Calculations with PBEsol in VASP were used to find the share of Ge replaced by C that brings the lattice parameter a of Si5Ge6Pb (Cm) to 17.520 Å within 0.200 Å. Within this data set, the setting takes the values 0, 33.3, 50, 83.3 and 100 % only.

The first run, at 33.3 %, gives 16.395 Å. As the value is below the target and its dependence on the setting is not yet known, a further run was made at 83.3 %, yielding 14.678 Å.

Drawing a straight line through the last two points places the target at about 1 %. The run at 0 %, the nearest available setting, gives 17.473 Å. The result agrees with the target of 17.520 Å within the tolerance, so no further runs were made.